We have 9 crystals that contain silicon. We want one whose effective electron mass is 0.407 mₑ, give or take 0.010 mₑ. The effective electron mass comes from PBEsol calculations in VASP 6.6.1, one crystal after another. Earlier calculations give the band gap of each candidate:

<table>
<tr><th>candidate</th><th>structure</th><th>band gap (eV)</th></tr>
<tr><td>KGaSiO4</td><td>P6_3</td><td>3.96</td></tr>
<tr><td>SiGe2SnO8</td><td>P3m1</td><td>2.72</td></tr>
<tr><td>ZrSi2GeO8</td><td>P1</td><td>4.53</td></tr>
<tr><td>HfSi2SnO8</td><td>I-4</td><td>3.00</td></tr>
<tr><td>Mg4SiGeO8</td><td>P3m1</td><td>3.91</td></tr>
<tr><td>SiGeSnN4</td><td>P2_1/m</td><td>1.76</td></tr>
<tr><td>Mg2SiH2O5</td><td>Imm2</td><td>4.32</td></tr>
<tr><td>HfSiO4</td><td>Fmmm</td><td>4.35</td></tr>
<tr><td>SiGe2PbN4O2</td><td>P1</td><td>1.57</td></tr>
</table>

Earlier results for crystals that contain silicon show that a larger band gap mostly goes with a larger effective electron mass. This guides the choice. The first candidate is ZrSi2GeO8. Its effective electron mass comes out at 0.752 mₑ. Too high. We move to a smaller band gap and pick SiGeSnN4, whose band gap is 1.76 eV. This gives 0.280 mₑ. From a straight line through the two most recent points, a band gap of about 2.51 eV is expected to meet the target. Among those left, SiGe2SnO8 (2.72 eV) is nearest, and its result is 0.400 mₑ. This crystal meets the target of 0.407 mₑ. The search ends after three runs.